**Picking out one of the crystals that contain silver by its mean nearest-neighbour distance**

Suppose we want a crystal with a mean nearest-neighbour distance of 3.151 Å, give or take 0.030 Å, among 11 crystals that contain silver. We calculate the mean nearest-neighbour distance of the candidates one by one with PBEsol, using VASP. Here are the candidates with their mean atomic mass, which is known in advance.

| candidate | mean atomic mass (u) |
|---|---|
| AgAu (NiAs type) | 152.42 |
| InAgS2 (I-42d) | 71.70 |
| LiAg5Ge2 (Pm) | 86.44 |
| Y2GaAg (P4/mmm) | 88.85 |
| Ag3PbP7 (P2_1/m) | 67.97 |
| In3Ag (I4/mmm) | 113.08 |
| Ag2BiPS4 (C2/m) | 72.99 |
| AgS4I (I4_1/a) | 60.50 |
| Ag2GeO2 (C2/c) | 64.07 |
| Ga5Ag3 (Amm2) | 84.03 |
| Ag4TeSe (Pc) | 106.34 |

Our choice was guided by earlier results for crystals that contain silver, which show that those with a higher mean atomic mass mostly also have a larger mean nearest-neighbour distance.

We begin the search with AgS4I and obtain a mean nearest-neighbour distance of 2.272 Å.

We need to bring the value up, so the next crystal should have a higher mean atomic mass. We pick In3Ag (113.08 u) and get 3.164 Å.

This crystal fulfils the target of 3.151 Å. It is the one we were looking for, found after two runs.